To find out at which pressure the change in volume per atom of C (P6_3/mmc) equals -0.494 % to within 0.070 %, a series of PET-MAD-S 1.6+D3(BJ) calculations was run in UPET. Only the settings 2, 4, 6 and 8 GPa were available for the runs.

At 4 GPa, the first calculation gives -0.966 %. Because the value is too low and the direction is not yet known, the next run was made at 6 GPa, and it gives -1.432 %. From a linear estimate based on the last two runs, the target should be reached at about 2.0 GPa. Running at the nearest available setting, 2 GPa, gives -0.489 %. That is within the tolerance, so this run concluded the search.

For reference, every run from this search is collected in the following table, in the order they were made.

```
pressure (GPa)	change in volume (%)
4	-0.966
6	-1.432
2	-0.489
```